# Screening crystals of space group P3m1 for a target elastic constant C12

Among 9 crystals of space group P3m1, the search looks for an elastic constant C12 of 256.8 GPa, within 3.0 GPa. Each candidate is calculated in turn with SevenNet-l3i5 in SevenNet.

Earlier calculations give the following mean nearest-neighbour distance for the candidates.

```
candidate     mean nearest-neighbour distance (Å)
ZnHgTeSe                                    2.598
NbVCN                                       2.127
In3Ni2Cu3Pd4                                2.606
GaInBAs3                                    2.326
MgZn2S3                                     2.372
Al2InAsP2                                   2.449
Al2Ga4As3N3                                 2.140
ZnCd2HgTe4                                  2.805
Ga2InAs2P                                   2.470
```

Earlier results show a pattern for crystals of space group P3m1. Those with a larger mean nearest-neighbour distance mostly have a lower elastic constant C12, which guides the next pick. First: In3Ni2Cu3Pd4, with an elastic constant C12 of 119.0 GPa. That is too low, so a crystal with a smaller mean nearest-neighbour distance is next: Al2Ga4As3N3, at 2.140 Å. It gives 49.6 GPa. Al2Ga4As3N3 goes the wrong way despite its mean nearest-neighbour distance. Other factors count too, and the search continues. To bring the value up, NbVCN follows, whose mean nearest-neighbour distance of 2.127 Å is smaller. Result: 255.6 GPa. That matches the target of 256.8 GPa, so this is the crystal sought. The search ends after three runs.